I look for an effective hole mass of 1.328 mₑ, within 0.050 mₑ, among 13 crystals of three elements. The calculations are done with PBEsol in VASP 6.6.1, one crystal at a time.

For each candidate the band gap is already available from earlier calculations. I list them here.

| candidate | structure | band gap (eV) |
|---|---|---|
| Al3BP4 | Amm2 | 0.791 |
| Ca2MgTe3 | P-3m1 | 1.488 |
| Cu4Br3Cl | P-43m | 0.471 |
| KLiGe2 | Imm2 | 0.381 |
| NbFeSb | half-Heusler | 0.532 |
| Li7AgO4 | R-3m | 2.260 |
| InBO3 | R-3c | 2.854 |
| SrSiAs2 | I-42d | 0.607 |
| Ga3InS4 | Pm | 1.699 |
| CsMgBr3 | R-3m | 3.699 |
| MgCd3Te4 | P-43m | 1.057 |
| NaAgCl2 | P3m1 | 1.844 |
| CsAgO | Cmcm | 1.432 |

Among crystals of three elements, a larger band gap has mostly gone with a larger effective hole mass in earlier results, so I let that steer the search. For KLiGe2, the first candidate, I find 0.904 mₑ. The result is too low. The next candidate should have a larger band gap, so I take MgCd3Te4, with 1.057 eV, and obtain 0.211 mₑ. This goes against the rule of thumb: MgCd3Te4 takes me further from the target. So the band gap is not the whole story, and I keep going. Since the value lies below the target, I choose a crystal with a larger band gap. This is InBO3 (2.854 eV), which gives 1.538 mₑ. A straight line through the last two results puts the target at a band gap of about 2.570 eV. Of the crystals left, Li7AgO4 comes nearest, at 2.260 eV, and it gives 1.988 mₑ. The result for Li7AgO4 moved away from the target, against the rule of thumb, so the band gap is not all that matters. I carry on with the search. Since the value lies above the target, I choose a crystal with a smaller band gap. This is Ca2MgTe3 (1.488 eV), which gives 0.327 mₑ. From a linear estimate based on the last two results, the target should lie near a band gap of 1.953 eV. The closest remaining candidate is NaAgCl2 (1.844 eV). It gives 1.309 mₑ. With 1.309 mₑ, NaAgCl2 meets the target. I needed six runs to get there.